# Choosing the pressure that gives GaInTeSe (P-6m2) its target volume per atom

Find the pressure that brings the volume per atom of GaInTeSe (P-6m2) to 27.96 Å³ within 0.10 Å³. Calculations use PBE+D3(BJ) in VASP 6.6.1. We may carry out runs at 0, 1, 2 and 4 GPa and at no intermediate or additional settings.

Run 1 at 0 GPa: 29.66 Å³.
The current result is too high. Given that pressure lowers the volume per atom, 2 GPa is the sensible next choice, and it yields 27.92 Å³.
That lies within the tolerance, and the search is complete after two runs.